### A search over crystals of space group Cm that contain oxygen for a chosen value of band gap

Among 9 crystals of space group Cm that contain oxygen, we look for one with a band gap of 5.4 eV, within 0.1 eV. The band gap is calculated with LDA in GPAW for one candidate after another. We did not relax the structures with the same method: that step had already been done with PBE. Each candidate's mean atomic mass is already available. The table below collects these values.

| candidate | mean atomic mass (u) |
|---|---|
| HfSi2GeO8 | 36.27 |
| Zr4SN4O | 46.90 |
| Ti4SN4O | 29.56 |
| Y2SiGeO7 | 35.50 |
| TaNbO5 | 50.55 |
| Hf4SN4O | 81.80 |
| Zr2HfGeO8 | 46.80 |
| SiO2 | 20.03 |
| Ga2Cd3SnO8 | 51.67 |

Among crystals of space group Cm that contain oxygen, a higher mean atomic mass has mostly gone together with a smaller band gap in earlier results, and this guides our choice.

Our first candidate, Ga2Cd3SnO8, has a band gap of 0.3 eV. We fall short of the target, so the next candidate is Ti4SN4O, with a lower mean atomic mass of 29.56 u. Its result is 1.7 eV. This is too low, so we turn to a crystal with a lower mean atomic mass: SiO2, whose mean atomic mass is 20.03 u. It gives 5.4 eV. SiO2 meets the target with 5.4 eV, close enough to 5.4 eV, after three runs.